We look for the biaxial strain in the (001) plane that brings the volume per atom of Ba2TiSnO6 (P4/mmm) to 13.35 Å³ (tolerance 0.04 Å³), calculating with PET-MAD-S 1.6 in UPET. Only a fixed set of settings can be run here: -3, -2, -1 and 0 %.

We start at 0 % and get 13.45 Å³. So far the result is too high. We know that stretching a crystal usually gives it more volume. That points to -2 %, which gives 13.10 Å³.

Drawing a straight line through the last two results gives roughly -0.6 %. The nearest setting we can use is -1 %, and it gives 13.27 Å³. This search comes up empty. The results for -1 % and 0 %, which are next to each other, bracket 13.35 Å³, but neither is within the tolerance. -1 % gets closest, at 13.27 Å³. A straight line between them crosses the target at roughly -0.6 %.